The task is to find, among 11 crystals that contain gallium, a crystal whose estimated Vickers hardness is 4.3 GPa, allowing a deviation of 0.4 GPa. We calculate the candidates one after another with PET-OMat-S+D3(BJ) in UPET. For each candidate, the formation energy is known from earlier calculations and is shown below.

| candidate | structure | formation energy (eV/atom) |
|---|---|---|
| GaAlN2 | P3m1 | -1.080 |
| GaIn2As2P | I-4m2 | -0.201 |
| GaInBP3 | P3m1 | -0.022 |
| Al4GaAs4P | R3m | -0.414 |
| Ga5InP6 | P3m1 | -0.342 |
| GaAlP2 | R3m | -0.491 |
| Al2GaSbAs2 | P3m1 | -0.229 |
| Ga4In3P7 | R3m | -0.278 |
| Ga2InSb3 | P3m1 | -0.049 |
| Ga2InP3 | P3m1 | -0.301 |
| AlGa3In2N6 | P31m | -0.549 |

It helps to know a trend seen in earlier results for crystals that contain gallium: a higher formation energy usually comes with a lower estimated Vickers hardness. We rely on this trend when picking candidates.

1. For the first run we choose Al2GaSbAs2, and obtain 5.2 GPa.
2. The result exceeds the target. Following the rule of thumb, we move to a higher formation energy and calculate GaIn2As2P, whose formation energy is -0.201 eV/atom. The result is 4.3 GPa.

This crystal meets the target within the tolerance, which concludes the search.